Which of 11 crystals that contain bismuth has a volume per atom of 16.4 Å³, within 0.8 Å³? This is found by calculations with PET-OMat-S in UPET 0.3.1, one candidate at a time.

Known values of mean atomic mass are given for all candidates in the following table.

| candidate | structure | mean atomic mass (u) |
|---|---|---|
| ScPtBi | half-Heusler | 149.67 |
| In4BiSb3 | Cm | 129.19 |
| AlFeBi2O6 | R-3 | 59.68 |
| NaTiSnBiO6 | R3 | 49.45 |
| Ni2BiAs | P-6m2 | 100.32 |
| NaBi | P4/mmm | 115.98 |
| Cu3Bi | Fm-3m | 99.90 |
| RbBiSe2 | R-3m | 113.10 |
| CdBi2S4 | I-42d | 94.09 |
| BiAs | R3m | 141.95 |
| NbBiO4 | P-4m2 | 60.98 |

Earlier results are available for crystals that contain bismuth. They show that those with a higher mean atomic mass mostly have a larger volume per atom, and the candidates are chosen accordingly. The search begins with NaTiSnBiO6. It gives 12.7 Å³. The result is too low. A higher mean atomic mass is therefore sought. NbBiO4 is chosen (60.98 u), and it gives 12.8 Å³. This is too low. So a crystal with a higher mean atomic mass is taken next: Cu3Bi, with 99.90 u. It gives 16.3 Å³. The target of 16.4 Å³ is met by this crystal. The search stops here.